The lattice parameter c of MgZn2O3 (P3m1) should come to 7.73 Å, within 0.01 Å. The pressure that achieves this is sought with PET-MAD-S 1.6 in UPET. At 0, 4, 8, 12 and 16 GPa a run is possible, and at no other setting.

At 0 GPa, the first result is 7.87 Å.

Because pressure usually shortens the lattice parameters, a value that is too high calls for a move toward 8 GPa. There the result is 7.73 Å. Close enough to 7.73 Å. The search stops after two runs.